Problem: find the thickness of a film with (110) faces at which the density of states near the Fermi level of WSi2 (I4/mmm) reaches 0.69 states/eV per atom within 0.01 states/eV per atom. The density of states near the Fermi level is calculated with LDA in VASP. Only the settings 4.5, 6.8, 9 and 11.3 Å can be computed.

Starting at 4.5 Å, the result is 0.71 states/eV per atom. An extreme setting was used first and gave a value above the target. The search is thus confined to the settings on the opposite side, of which 6.8 Å is taken next. It yields 0.69 states/eV per atom. The tolerance is met, and no further runs are needed. The search took two runs.